## Finding the pressure that gives SiTeO4 (Cmmm) a chosen volume per atom

The aim is to find the pressure at which SiTeO4 (Cmmm) has a volume per atom of 10.288 Å³, to within 0.050 Å³. Each trial setting is calculated with PBE using GPAW. Runs are available at 0, 10, 15 and 20 GPa and at no other settings.

Starting at 0 GPa, we get a result of 11.233 Å³.
The value obtained so far is too high. Since pressure lowers the volume per atom, the next run uses 15 GPa, which gives 10.491 Å³.
Drawing a straight line through the last two points puts the target near 19.1 GPa. We run the closest available setting, 20 GPa, and obtain 10.292 Å³.
The result is close enough to the target of 10.288 Å³, and no further runs are needed.

The table below lists every run described above, in the order in which it was made.

| pressure (GPa) | volume per atom (Å³) |
|---|---|
| 0 | 11.233 |
| 15 | 10.491 |
| 20 | 10.292 |